This memo reports a search among 11 crystals of space group P4/mmm for one with a Young's modulus of 97.7 GPa, to within 10.0 GPa. Candidates are calculated one after another with PBEsol using VASP 6.6.1.

Earlier calculations give the volume per atom for every candidate, as listed below.

\begin{tabular}{lr}
\hline
candidate & volume per atom (Å³) \\
\hline
CoRuSi2 & 11.4 \\
CdCoO2 & 11.3 \\
HfCrC2 & 10.5 \\
Al4CoPtRu2 & 13.0 \\
BaNaTa2O6 & 13.0 \\
Al3InN4 & 9.6 \\
TaNbRu6 & 14.3 \\
Mn2CoAu & 13.5 \\
CsKCl2 & 36.7 \\
SrCaS2 & 24.7 \\
Sr2SiGeO6 & 10.4 \\
\hline
\end{tabular}

Guided by earlier results for crystals of space group P4/mmm, where a larger volume per atom mostly came with a lower Young's modulus, the search picks candidates accordingly.

1. Starting with CsKCl2 gives a Young's modulus of 19.8 GPa.
2. Next, SrCaS2, picked for its smaller volume per atom of 24.7 Å³ because the last value was too low. It returns 92.2 GPa.

Target of 97.7 GPa met. This crystal is the one the search was after.